A search of arsenic-doped crystals that contain sulfur for a given substitution energy

The search covers 12 arsenic-doped crystals that contain sulfur for a substitution energy of 2.238 eV ± 0.060 eV. Each candidate is calculated separately with r2SCAN in VASP. Earlier calculations give the change in volume per atom for each candidate:

```
candidate   crystal structure                      defect  change in volume (%)
Zn3Al2S6                   R3  As-doped, cell of 33 atoms                  1.66
Hg2TeS                    R3m  As-doped, cell of 28 atoms                 -1.94
RuS2                     Pa-3  As-doped, cell of 24 atoms                  1.36
BaNa2S2                 P-3m1  As-doped, cell of 30 atoms                  1.58
Cd3Se2S                    Cm  As-doped, cell of 36 atoms                  0.66
CuSbS2                   Pnma  As-doped, cell of 32 atoms                  3.85
ZnCd4Se2S3                R3m  As-doped, cell of 30 atoms                  0.68
LaCuSO                 P4/nmm  As-doped, cell of 32 atoms                  1.16
Zn6SeS5                  P3m1  As-doped, cell of 48 atoms                  0.54
Be3CdSeS3                P3m1  As-doped, cell of 32 atoms                  0.38
Pb3Se2S                I4/mmm  As-doped, cell of 30 atoms                 -0.93
Cd2SeS                   P3m1  As-doped, cell of 36 atoms                 -0.09
```

In earlier results for arsenic-doped crystals that contain sulfur, the change in volume per atom and the substitution energy mostly rise together. A candidate with a larger change in volume per atom is therefore expected to have a higher substitution energy.

As-doped BaNa2S2 is calculated first and gives 3.382 eV.

The result is above target. Next is As-doped Pb3Se2S, with a smaller change in volume per atom of -0.93 %, giving 1.812 eV.

A straight-line estimate gives a change in volume per atom of about -0.25 %. Of the remaining candidates, As-doped Cd2SeS at -0.09 % is nearest. Result: 2.209 eV.

That meets the target within the tolerance. This crystal is the one sought, and the search ends here.